# Which biaxial strain in its plane gives PtSn2Se2S4 (single layer) the ionisation energy we want

The question is at which biaxial strain in its plane the ionisation energy of PtSn2Se2S4 (single layer) reaches 6.21 eV, within 0.01 eV. I answered it with PBE calculations in VASP 6.6.1. The settings available to me are -1.6, -0.8, 0, +0.8 and +1.6 %, and nothing in between.

Starting at 0 %, I got 6.26 eV. That lies above the target. A second run at +1.6 % was needed to find the direction. It gives 6.36 eV.

From the last two runs, a linear estimate gives about -0.80 %. The closest available choice is -0.8 %. The result there is 6.20 eV. That is close enough to the target of 6.21 eV, and I stopped there.